**Target change in volume per atom of AgAuBr2 (P3m1): scan over pressure**

This search looked for the pressure at which AgAuBr2 (P3m1) had a change in volume per atom of -6.83 %, within 0.20 %. All runs used PBE+D3(BJ) in VASP. Runs were limited to 0.5, 1, 1.5 and 2 GPa, and the answer was sought among these settings only.

The search began with a run at 1 GPa and a result of -3.90 %. The value was above the target. Since a single run gave no direction, we tried 0.5 GPa next, which gave -2.11 %.

Drawing a straight line through the last two results gave about 1.82 GPa for the target. The run at 2 GPa, the nearest possible setting, gave -6.87 %. This was within the tolerance, and the search ended there.

For reference, the runs described above are given below in the order in which they were performed.

```
pressure (GPa)  change in volume (%)
1                              -3.90
0.5                            -2.11
2                              -6.87
```